# Searching crystals of space group Pbcn for a target minimum direct gap

This section describes a search over 10 crystals of space group Pbcn. The target is a minimum direct gap of 6.7 eV, with a tolerance of 0.2 eV, and each minimum direct gap is computed with r2SCAN in VASP 6.6.1, one candidate at a time. The crystal structures had been relaxed with PBEsol before these calculations.

Each candidate's mean atomic mass is already available and is shown in the table.

| candidate | mean atomic mass (u) |
|---|---|
| TiO2 | 26.62 |
| ZrO2 | 41.07 |
| Ir2Se3 | 124.27 |
| MgNb2O6 | 34.01 |
| GeO2 | 34.88 |
| HfO2 | 70.16 |
| SiO2 | 20.03 |
| Al2O3 | 20.39 |
| In2O3 | 55.53 |
| Os2Si3 | 92.94 |

In crystals of space group Pbcn, as earlier results show, the minimum direct gap mostly decreases as the mean atomic mass becomes higher. This served as our guide in the search. We start with Ir2Se3, which gives 0.3 eV. Too low, so we move to a lower mean atomic mass. The candidate TiO2 has 26.62 u and gives 3.1 eV. The result is below the target. We therefore pick SiO2, whose mean atomic mass is lower at 20.03 u, and obtain 6.6 eV. This crystal is the one the search was after. Finding it took three runs in total.